# Identification of a crystal with the required ionisation energy among films with (11-20) faces

The ionisation energy is calculated with HSE06 in VASP 6.6.1 for one candidate at a time, until one of 14 films with (11-20) faces gives 2.849 eV within 0.050 eV. The calculations were based on structures previously relaxed with LDA. From previous calculations, the band gap is available for each candidate. These values are given below.

```
candidate,crystal structure,film,band gap (eV)
InSb(11-20),wurtzite,11.4 Å,1.46
Al2SbAs(11-20),R3m,14.6 Å,1.07
AlGaSbAs(11-20),P3m1,8.3 Å,1.63
Sc2InN3(11-20),P3m1,6.9 Å,2.29
Si2Ge2SnC(11-20),P3m1,3.8 Å,1.20
Si(11-20),P6_3/mmc,"5.7 Å, H-capped",2.95
ScInCu2O4(11-20),P-3m1,8.1 Å,1.68
Y3C2Br(11-20),P-3m1,7.2 Å,1.00
Al3GaAsP3(11-20),R3m,3.9 Å,2.80
InAgAsI(11-20),R3m,8.6 Å,2.11
Al3BAs4(11-20),R3m,7.7 Å,1.54
GaInAsP(11-20),R3m,8.1 Å,1.83
In3AsP2(11-20),P3m1,6.3 Å,1.06
AlInAsP(11-20),R3m,4.0 Å,2.59
```

In choosing among the candidates, use is made of the observation that, for films with (11-20) faces, a larger band gap mostly goes with a higher ionisation energy. InAgAsI(11-20) is calculated first, giving 5.786 eV. Since the value is too high, Y3C2Br(11-20) is calculated next for its smaller band gap of 1.00 eV. The result is 2.837 eV. This crystal is therefore the one that was sought, and the search ends.